We calculate the elastic constant C13 of 11 crystals of three elements with MACE-MPA-0+D3(BJ) in MACE, one candidate at a time, until one comes within 3 GPa of 46 GPa. Each candidate's formation energy is known from previous calculations and is listed below.

```
candidate  structure  formation energy (eV/atom)
ScInN2           R3m                     −0.8804
Bi4As2Se3      P-3m1                     −0.2277
Sn2SeS3         R-3m                     −0.5224
AlAgSe2        I-42d                     −0.5882
LuYO3            R32                     −3.8291
In4SeS3          R3m                     −0.5776
ScInO3          P3m1                     −2.5651
PtSnS4          P3m1                     −0.4940
SiBiTe3        P-31m                     −0.1833
In8As7P        I-42m                     −0.1838
AlGa2Sb3        P3m1                     −0.1030
```

Among crystals of three elements, a higher formation energy has mostly gone with a lower elastic constant C13 in earlier results, and the search uses this to choose candidates.

For In4SeS3, the first candidate, we get 8 GPa. Since we fell short, the next choice is ScInO3, with a lower formation energy of −2.5651 eV/atom. Its result is 48 GPa. This is the crystal we were looking for, and the search ends here.